### Searching among crystals of space group Pm-3n for a given density

This section seeks, among 16 crystals of space group Pm-3n, a crystal whose density equals 6.4 g/cm³ to within 0.3 g/cm³, with each candidate calculated in turn using PBE as implemented in the unnamed code.

Each candidate's mean atomic mass is available beforehand and is given in the following table.

```
candidate,mean atomic mass (u)
Se,78.97
AlN,20.49
GaAs,72.32
W3O,141.88
MoH3,24.74
Cl,35.45
Ga,69.72
C,12.01
Pb,207.20
Zr3Nb,91.64
BN,12.41
Y3W,112.64
Cd,112.41
Mo,95.95
ZnO,40.69
GaN,41.87
```

Among crystals of space group Pm-3n, a higher mean atomic mass has mostly gone together with a higher density in earlier results, which provides a guide for the search. The first candidate is Mo, and its density is calculated to be 9.9 g/cm³. With the value too high, the next choice is GaN, which has a lower mean atomic mass of 41.87 u and gives 4.8 g/cm³. The last two results, joined by a straight line, point to a mean atomic mass of about 58.84 u. The search therefore continues with Ga, whose mean atomic mass of 69.72 u is the closest among those left, and obtains 6.0 g/cm³. A straight line through the last two results puts the target at a mean atomic mass of about 79.00 u. Among the remaining candidates, Se comes nearest, with 78.97 u, and it gives 6.3 g/cm³. The search therefore ends with this crystal, which matches the target of 6.4 g/cm³ after four runs.